**The minimum direct gap across crystals that contain boron: finding a match**

Our goal is a crystal with a minimum direct gap of 2.44 eV, within 0.10 eV, among 12 crystals that contain boron. With PBEsol in CP2K, we calculate one candidate at a time until we find one. The structures entering these calculations come from an earlier relaxation with PBE.

The following table shows the known mean atomic mass of all candidates.

```
candidate	mean atomic mass (u)
ScAlB2N4 (P-42m)	19
SrLi8MgB4O12 (P2/m)	15
Al3GaB2N6 (P3m1)	21
Y2Al3BN6 (P3m1)	29
Al3InB2N6 (P3m1)	25
BaSrLi8B4O12 (Cmmm)	20
YAl3B2N6 (P3m1)	23
SrLi8CdB4O12 (P2/m)	19
SrCaLi8B4O12 (P2/m)	16
AlGaBN3 (P3m1)	25
GaIn2BP4 (Pm)	54
Al7BN8 (P3m1)	19
```

The choice of candidates is guided by earlier results for crystals that contain boron, in which a higher mean atomic mass mostly comes with a smaller minimum direct gap. As a first candidate we take GaIn2BP4, which gives 0.15 eV. Too low. A crystal with a lower mean atomic mass should bring us closer, so we try Y2Al3BN6 with 29 u, which gives 1.67 eV. From the last two results, a linear estimate gives a mean atomic mass of roughly 16 u. Among the candidates left, SrCaLi8B4O12 is nearest with 16 u. The result is 4.46 eV. Because the value is above the target, we look for a higher mean atomic mass and take Al3InB2N6 (25 u). Its result is 1.00 eV. A straight line through the last two results puts the target at a mean atomic mass of about 21 u. Of the candidates left, Al3GaB2N6 is closest, at 21 u. It gives 3.43 eV. A straight line through the last two results puts the target at a mean atomic mass of about 23 u. Nearest remaining: YAl3B2N6 (23 u), which gives 2.47 eV. With this result the search is over, because this crystal is the one being sought.